The task is to find the thickness of a hydrogen-capped film with (110) faces that brings the minimum direct gap of SiGe (zinc blende) to 0.77 eV within 0.04 eV. To this end, calculations were performed with PBEsol in Quantum ESPRESSO. Calculations can be carried out only at the following settings: 3.9, 7.8, 11.7 and 15.7 Å.

The initial run was made at 11.7 Å and produced 0.88 eV. The result lies above the target. Since one run alone does not indicate the direction of change, a further calculation was performed at 3.9 Å. It gave 2.09 eV. The last step went in the wrong direction, so the next run was made on the other side, at 15.7 Å. It gave 0.77 eV. The target of 0.77 eV is thus reached at 15.7 Å, where the value is 0.77 eV.

The following table records each of these runs in the sequence in which it was performed.

| thickness (Å) | minimum direct gap (eV) |
|---|---|
| 11.7 | 0.88 |
| 3.9 | 2.09 |
| 15.7 | 0.77 |